Matching a desired maximum zone-centre phonon frequency without LO shift within crystals that contain lead

From a pool of 12 crystals that contain lead, one candidate at a time is calculated with SevenNet-l3i5 in SevenNet, with the goal of finding a maximum zone-centre phonon frequency without LO shift of 721.4 cm⁻¹ to within 20.0 cm⁻¹.

Previously computed values of the mean nearest-neighbour distance are collected for all candidates in the following table.

| candidate | mean nearest-neighbour distance (Å) |
|---|---|
| NbGaPb2O6 (P4/mmm) | 2.14 |
| Hf2Pb3O7 (I4/mmm) | 2.21 |
| TaPb2AsS6 (C2/m) | 2.56 |
| ZrNbPb2O6 (Pmm2) | 2.15 |
| VPb3 (Pm-3n) | 3.09 |
| BaZrHfPbO6 (Pmm2) | 2.20 |
| Fe3SnPb (R-3m) | 2.64 |
| SiGePb2O8 (I-4) | 1.82 |
| Sr3Zr2PbO9 (P4/mmm) | 2.28 |
| PtSiPb (half-Heusler) | 2.77 |
| ZrHf2Pb3O9 (Amm2) | 2.12 |
| Pb2SeS (C2/m) | 3.04 |

Earlier results for crystals that contain lead indicate that those with a larger mean nearest-neighbour distance mostly have a lower maximum zone-centre phonon frequency without LO shift, and this trend guides the choice of candidates. The initial calculation, for VPb3, returns a maximum zone-centre phonon frequency without LO shift of 135.8 cm⁻¹. The result is below the target, so Hf2Pb3O7, with a smaller mean nearest-neighbour distance of 2.21 Å, is calculated next and gives 665.1 cm⁻¹. A linear estimate from the last two results suggests that the target corresponds to a mean nearest-neighbour distance near 2.12 Å. The nearest remaining candidate is ZrHf2Pb3O9, with 2.12 Å, which yields 721.2 cm⁻¹. This crystal thus satisfies the target, and the search ends after three runs in total.